This search looks for the biaxial strain in the (0001) plane giving CoAsO3 (R3c) a density of 5.62 g/cm³, with a tolerance of 0.01 g/cm³. Each run is a PBEsol calculation in VASP 6.6.1. Only 0, +1, +2 and +3 % are on offer as run settings.

The first run, at +2 %, gives 5.70 g/cm³. Because stretching a crystal usually lowers its density, and the current value is too high, +3 % is the setting to try next. It gives 5.63 g/cm³. This meets the target of 5.62 g/cm³ to within the tolerance, and the search ends.